**The band gap of crystals that contain lutetium and the choice of a candidate**

The search is for a crystal among 14 crystals that contain lutetium whose band gap is 1.03 eV, within 0.20 eV. Candidates are calculated one at a time with PBEsol in VASP. From earlier calculations, the mean nearest-neighbour distances of the candidates are as follows.

<table>
<tr><th>candidate</th><th>structure</th><th>mean nearest-neighbour distance (Å)</th></tr>
<tr><td>CsLuS2</td><td>P6_3/mmc</td><td>2.866</td></tr>
<tr><td>Lu2GaInSe6</td><td>P-6m2</td><td>2.644</td></tr>
<tr><td>Na3LuF6</td><td>P2_1/c</td><td>2.168</td></tr>
<tr><td>LuVO4</td><td>I4_1/amd</td><td>1.793</td></tr>
<tr><td>RbLuTe2</td><td>R-3m</td><td>3.165</td></tr>
<tr><td>LuGaO3</td><td>Cm</td><td>1.881</td></tr>
<tr><td>LuTi2S4I</td><td>P4/mmm</td><td>2.435</td></tr>
<tr><td>Lu2Co3Ru3B4</td><td>Cmmm</td><td>2.226</td></tr>
<tr><td>LuTaPb2O6</td><td>P4/mmm</td><td>2.170</td></tr>
<tr><td>LuTiN2</td><td>P4/mmm</td><td>2.223</td></tr>
<tr><td>LuYO3</td><td>P2_1/m</td><td>2.197</td></tr>
<tr><td>LuTlSe2</td><td>R-3m</td><td>2.911</td></tr>
<tr><td>LuY</td><td>WC type</td><td>3.411</td></tr>
<tr><td>Lu2NiSi3</td><td>P-6m2</td><td>2.494</td></tr>
</table>

Since earlier results for crystals that contain lutetium mostly pair a larger mean nearest-neighbour distance with a smaller band gap, the candidates are chosen accordingly.

Na3LuF6 is taken first, with a result of 5.50 eV.

The value exceeds the target, so the search moves to a larger mean nearest-neighbour distance, taking LuY (3.411 Å). Its result is 0.00 eV.

The last two results, joined by a straight line, point to a mean nearest-neighbour distance of about 3.178 Å. The next candidate is RbLuTe2, whose mean nearest-neighbour distance of 3.165 Å comes closest, and it gives 1.16 eV.

It is thus the crystal that was looked for.